In this part I wanted to find out which of 10 crystals of three elements has an effective hole mass of 2.0 mₑ, within 0.1 mₑ. I calculated the effective hole mass for one candidate at a time with mBJ in VASP. The atomic positions and cell shapes come from a relaxation that I had done before with PBEsol. From earlier calculations, I already knew the band gap of each candidate. These values are listed here:

| candidate | structure | band gap (eV) |
|---|---|---|
| NaCrO2 | C2/m | 3.56 |
| Si2CO6 | C2 | 8.61 |
| K3Ca2Cl7 | I4/mmm | 6.71 |
| Ga2BP3 | I-4m2 | 1.42 |
| AlInSe3 | R-3c | 0.71 |
| SrGa2O4 | Cc | 5.18 |
| CaMg2Sb2 | P-3m1 | 1.17 |
| Al3Ga4As7 | C2 | 2.04 |
| CdHg2Se3 | Imm2 | 0.64 |
| Zn3Cd2S5 | R3m | 2.98 |

I chose the next candidate based on earlier results for crystals of three elements, where a larger band gap usually comes with a larger effective hole mass. I began the search with Zn3Cd2S5 and obtained 0.7 mₑ. This was too low, so I chose a crystal with a larger band gap next: SrGa2O4, whose band gap is 5.18 eV. It gave 2.0 mₑ. That meets the target of 2.0 mₑ within the tolerance, so this is the crystal I wanted, found after two runs.